The question is which of 13 crystals of space group Cm has a density of 5.00 g/cm³, within 0.30 g/cm³. The density is calculated for one candidate at a time with r2SCAN in VASP 6.6.1. Each candidate's mean atomic mass is already available and appears in the table below.

| candidate | mean atomic mass (u) |
|---|---|
| Hg5Se2S3 | 125.7 |
| Al3SbAs2 | 58.8 |
| Ge8Te5Se3 | 91.0 |
| TaNbBi2 | 173.0 |
| Ta4VCN4 | 84.3 |
| AlGaIn8Sb10 | 111.6 |
| Al2InBP4 | 37.9 |
| Sc2HfGeO7 | 41.2 |
| Ag2HgSiTe3Se | 113.3 |
| YAlGaInN4 | 44.6 |
| Al2In4Sb3P3 | 81.0 |
| TaNbAsN | 90.7 |
| Ta3VN4O4 | 59.5 |

Earlier results for crystals of space group Cm show that those with a higher mean atomic mass mostly have a higher density. This guides the choice of the next candidate.

1. The first candidate is Ta3VN4O4, and its density comes out as 7.60 g/cm³.
2. Since the value is too high, a lower mean atomic mass is needed. Al2InBP4 has 37.9 u and gives 3.26 g/cm³.
3. A linear estimate from the last two results gives a mean atomic mass of about 46.6 u. The closest remaining candidate is YAlGaInN4 (44.6 u). Its result is 5.35 g/cm³.
4. That is too high, so the next candidate should have a lower mean atomic mass: Sc2HfGeO7, with 41.2 u. It gives 5.06 g/cm³.

The search is complete after four runs, since this crystal is the one that was looked for.